We want to know the pressure for which the lattice parameter a of SnGeSiC (Pmm2) comes to 3.069 Å within 0.006 Å. Calculations with PBEsol, carried out in VASP, will tell us. The calculations in this exercise can only be run at the following settings: 0, 5, 10 and 15 GPa.

As a starting point we take 15 GPa, and the result is 3.035 Å.

Since the value is too low and pressure usually shortens the lattice parameters, there is no need to test settings on the other side. The next run, at 10 GPa, produces 3.072 Å.

Since the value now falls within the tolerance, no further runs are needed, and the search finishes after two runs.